Among 8 crystals that contain tin, a crystal with an effective hole mass of 3.14 mₑ, within 0.06 mₑ, is sought. Each candidate is calculated in turn with rSCAN using VASP. The calculations used structures previously relaxed with r2SCAN.

For each candidate, the minimum direct gap from previous calculations is given in the table below.

| candidate | minimum direct gap (eV) |
|---|---|
| SiGeSn2O8 (Pmmm) | 2.0 |
| ZrSnS4 (Imma) | 0.7 |
| Si14GeSn (P-4m2) | 0.5 |
| TiSnPb2O6 (I4mm) | 3.1 |
| Si2SnN4 (P2_1/m) | 2.8 |
| HfPtSn2Se8 (C2/m) | 0.5 |
| HfSiSn2O8 (Pmmm) | 2.3 |
| ZnSi2SnO6 (C2/c) | 3.7 |

The choice of candidates follows a trend seen in earlier results for crystals that contain tin, where a larger minimum direct gap mostly goes with a larger effective hole mass. Candidate 1 is Si2SnN4, and the result is 1.29 mₑ. With the result too low, the search turns to a larger minimum direct gap. ZnSi2SnO6, with 3.7 eV, gives 3.14 mₑ. This lies inside the tolerance, which identifies this crystal as the one sought.